Our aim is a volume per atom of 17.88 Å³ for MoS2 (3R-MoS2 type), within 0.05 Å³, by choosing the pressure. We find the right setting through r2SCAN+rVV10 calculations done with the unnamed code. Only the following settings can be computed: -1, 0, 0.3, 0.7, 1.5, 3, 5, 7, 7.5, 10, 15, 30, 50, 75 and 100 GPa.

We begin at 0 GPa, which gives 18.03 Å³. We know that pressure lowers the volume per atom. With the current value too high, this points to 7 GPa as the next setting, and the run there gives 16.26 Å³. Fitting a straight line to the last two points, we expect the target at roughly 0.59 GPa. The closest available choice, 0.7 GPa, yields 17.74 Å³. The runs at 0 GPa and 0.7 GPa lie on either side of the target, so we try 0.3 GPa in between and obtain 17.90 Å³. That lies close enough to the target of 17.88 Å³, and the search is complete after four runs.